Question: which of 12 crystals with the Heusler structure reaches a lattice parameter a of 6.02 Å, within 0.07 Å? Candidates are taken one by one and calculated with PET-OMAD-S in UPET. For every candidate the mean atomic mass is known in advance. It is given in the table below.

| candidate | mean atomic mass (u) |
|---|---|
| YCu2Sn | 83.68 |
| BeAlNi2 | 38.35 |
| YAg2Sn | 105.84 |
| LiCd2Ru | 83.21 |
| LiAlAu2 | 106.97 |
| NaSrHg2 | 127.95 |
| TiTaMo2 | 105.18 |
| Al2NiCu | 44.05 |
| TiZnRh2 | 79.77 |
| YAu2Sn | 150.39 |
| ScInAg2 | 93.88 |
| CaLaCd2 | 100.95 |

To choose among the candidates, we use what earlier results show for crystals with the Heusler structure: a higher mean atomic mass mostly comes with a larger lattice parameter a.

For TiTaMo2, the first candidate, the result is 6.33 Å.

The result is too high. We move to a crystal with a lower mean atomic mass, ScInAg2 (93.88 u), which gives 6.68 Å.

The calculation for ScInAg2 moved away from the target. The mean atomic mass does not decide everything, and the search continues from here. Since the value lies above the target, we take TiZnRh2, whose mean atomic mass is lower at 79.77 u. Its result is 6.01 Å.

Since this lies within the tolerance, the search ends with this crystal.